**The density of Ti6TaVC4 (Cm) as a function of pressure: locating a target value**

The question is at which pressure the density of Ti6TaVC4 (Cm) reaches 6.03 g/cm³, within 0.02 g/cm³. We answer it with r2SCAN calculations in the unnamed plane-wave code. For this question, only the settings 0, 3, 6 and 9 GPa are open to us in the runs.

At 9 GPa, the first calculation gives 6.34 g/cm³.

Known from physics: pressure raises the density. With the current value too high, the search moves to 6 GPa and obtains 6.25 g/cm³.

The last two runs, joined by a straight line, point to roughly -1.3 GPa. At 0 GPa, the nearest setting available, the result is 6.03 g/cm³.

Since this value is within the tolerance, we stop here, after three runs.